Here the task was to find, among 12 crystals of four elements, a crystal with an effective electron mass of 0.26 mₑ (tolerance 0.03 mₑ). We worked through them one by one with PBE calculations in CP2K. The geometries came from an earlier relaxation with PBEsol. The table below gave the band gap for every candidate, taken from earlier calculations.

| candidate | structure | band gap (eV) |
|---|---|---|
| AlGaIn6N8 | P3m1 | 0.4 |
| HfSiSn2O8 | I-4 | 2.3 |
| SrCa2Ti3O9 | Amm2 | 2.1 |
| LiZnPO4 | I-4 | 4.3 |
| Ba2TaBiO6 | Pmm2 | 1.8 |
| YAgSO | R3m | 1.0 |
| MgZn4Cd3O8 | P3m1 | 0.5 |
| CsTlP2S6 | Imm2 | 1.6 |
| YAl3In2N6 | P3m1 | 1.2 |
| BaSrI2F2 | P2_1/m | 4.1 |
| SiGe2PbO8 | Cmmm | 0.8 |
| MgCdGe2O6 | Pmn2_1 | 1.8 |

Earlier work on crystals of four elements had shown that a larger band gap mostly meant a larger effective electron mass, so we chose accordingly. Our first calculation was for LiZnPO4 and gave an effective electron mass of 0.53 mₑ. To bring the value down, the next pick had a smaller band gap. It was BaSrI2F2, whose band gap was 4.1 eV, and the result was 0.36 mₑ. It was too high, so we went for a crystal with a smaller band gap. That was HfSiSn2O8, at 2.3 eV, and it came out at 0.33 mₑ. With the result above the target, we chose SrCa2Ti3O9, which had a smaller band gap at 2.1 eV, and got 0.66 mₑ. This time the rule of thumb failed. SrCa2Ti3O9 took us further from the target, so the band gap was not all that counted. We kept going. Since the result was above the target, we moved to a smaller band gap and took AlGaIn6N8 (0.4 eV), which gave 0.05 mₑ. Joining the last two results with a straight line, we put the target at a band gap of roughly 1.0 eV. We took YAgSO, the closest one left at 1.0 eV, and got 0.27 mₑ. That matched 0.26 mₑ, which made this the crystal we had been after.